I went looking among 11 crystals that contain tungsten for one with a density of 12.352 g/cm³ (tolerance 0.200 g/cm³), running UPET 0.3.1 with PET-OMat-S on one candidate after another.

The mean atomic mass is already known for every candidate, and I list it below.

| candidate | mean atomic mass (u) |
|---|---|
| W5Ge3 (I4/mcm) | 142 |
| NbWMo (Cmcm) | 124 |
| CrW3 (Fm-3m) | 151 |
| MnW (Cmm2) | 119 |
| ZrW2N3 (P-3m1) | 83 |
| TiNiW2Ge8 (Pm) | 88 |
| TiTaW2 (P4mm) | 149 |
| NbW2 (Cmmm) | 154 |
| Co3W (P6_3/mmc) | 90 |
| MnWSb2 (P-3m1) | 121 |
| TiNi3Ru3W (Pmm2) | 89 |

The choice was guided by earlier results on crystals that contain tungsten: those with a higher mean atomic mass mostly also have a higher density.

The first candidate was MnWSb2. Its density is 9.492 g/cm³. Too low. Next I took NbW2, whose mean atomic mass is higher (154 u), and got 15.199 g/cm³. A linear estimate from the two latest results gives a mean atomic mass near 138 u. I picked W5Ge3, whose mean atomic mass of 142 u is closest, and found 15.233 g/cm³. The result for W5Ge3 moved away from the target, against the rule of thumb, so the mean atomic mass clearly isn't all that counts. I carried on with the search. We are too high, which points to a crystal with a lower mean atomic mass. With 124 u, NbWMo fits, and it gives 12.364 g/cm³. That makes this the crystal I was after, matching 12.352 g/cm³ closely enough.